**Screening crystals that contain magnesium for a given bulk modulus**

Among 12 crystals that contain magnesium, which has a bulk modulus of 154 GPa, within 5 GPa? To find out, we calculated the bulk modulus of one candidate at a time with SevenNet-l3i5 in SevenNet. For each candidate, the formation energy is already known from earlier calculations, as listed below.

| candidate | structure | formation energy (eV/atom) |
|---|---|---|
| Mg14SiPb | Amm2 | 0.032 |
| MgHfInC | P-6m2 | -0.314 |
| Mg4AsCl5 | P-62m | -1.504 |
| Mg2ScGa3O8 | R-3m | -2.396 |
| NaNdMgHg | F-43m | -0.137 |
| MgZn5Cd2O8 | Pm | -1.452 |
| MgZnSe2 | P6_3mc | -0.967 |
| Mg2GeSnO6 | R3 | -2.058 |
| Mg4CdO5 | I4/mmm | -2.286 |
| Mg2TeSe | P4/mmm | -0.961 |
| Mg2SnPCl3 | P4/mmm | -1.111 |
| Mg3SnO | Pm-3m | -1.071 |

For crystals that contain magnesium, earlier results indicate that the bulk modulus is mostly lower where the formation energy is higher. The choice of candidates follows this trend.

For the first candidate, Mg4AsCl5, the calculation yields a bulk modulus of 37 GPa.

Too low a value calls for a lower formation energy. The next candidate is Mg2ScGa3O8, at -2.396 eV/atom, and it gives 152 GPa.

With this result, the crystal is identified after two runs.